### Which of the films with (001) faces reaches the wanted ionisation energy

This section describes a search among 13 films with (001) faces for an ionisation energy of 7.1 eV, within a tolerance of 0.1 eV. Each candidate was calculated in turn with PBEsol as implemented in VASP.

For each candidate, the mean nearest-neighbour distance is already known from earlier calculations, as listed below.

| candidate | crystal structure | film | mean nearest-neighbour distance (Å) |
|---|---|---|---|
| RbF(001) | rock salt | 14.0 Å | 2.7747 |
| SrInP(001) | – | 9 Å, In at the surface | 2.6959 |
| ScInO3(001) | C2/m | 19.7 Å | 2.0693 |
| BeO(001) | P4_2/mnm | 5.4 Å | 1.5589 |
| BaSe(001) | rock salt | 9.8 Å | 3.2412 |
| ScNbO4(001) | P2/c | 5.1 Å | 1.8893 |
| Bi2O3(001) | P-42_1c | 5.5 Å | 2.1153 |
| AlGaO3(001) | C2/m | 5.6 Å | 1.7800 |
| Al2Ge2O7(001) | C2/c | 13.7 Å | 1.7475 |
| SnSe(001) | rock salt | 8.9 Å | 2.8783 |
| BaSrPdO3(001) | – | 13 Å, Ba at the surface | 2.1984 |
| NaCl(001) | rock salt | 8.4 Å | 2.7731 |
| TiO2(001) | – | 7 Å, Ti at the surface | 1.8659 |

Earlier results for films with (001) faces show that those with a larger mean nearest-neighbour distance mostly have a lower ionisation energy. We use this to guide the choice of candidates.

For the first candidate, NaCl(001), the calculation yields an ionisation energy of 6.7 eV. This is too low, so the next candidate should have a smaller mean nearest-neighbour distance. We chose SrInP(001), with a mean nearest-neighbour distance of 2.6959 Å, which gives 4.7 eV. Here the rule of thumb does not hold: SrInP(001) moves the result away from the target. Other factors besides the mean nearest-neighbour distance evidently matter, and the search continues. Since the result is too low, we moved to a smaller mean nearest-neighbour distance and calculated ScNbO4(001) (1.8893 Å), obtaining 6.9 eV. From the last two results, a straight line suggests a mean nearest-neighbour distance of about 1.8160 Å. The nearest candidate still available is AlGaO3(001), with 1.7800 Å, and its result is 6.7 eV. With AlGaO3(001), the result went the wrong way, which means the mean nearest-neighbour distance is not all that counts. We nevertheless continue the search. Since the result is too low, we moved to a smaller mean nearest-neighbour distance and calculated BeO(001) (1.5589 Å), obtaining 7.1 eV. The search is complete: this is the crystal being looked for.